At what pressure does GePb3S4 (P4/mmm) arrive at a mean nearest-neighbour distance of 2.791 Å, give or take 0.002 Å? The search below answers this with r2SCAN calculations in VASP. Runs are available at 0, 1, 2 and 3 GPa and at no other settings.

At 0 GPa, the opening run comes out at 2.829 Å. It is known that pressure usually brings the atoms closer together. Since the value found so far is too high, the search shifts accordingly to 2 GPa, where the result is 2.804 Å. A straight line through the last two runs reaches the target at about 3.0 GPa. The nearest available setting is 3 GPa, which gives 2.792 Å. This result is close enough to the target of 2.791 Å, and the search stops.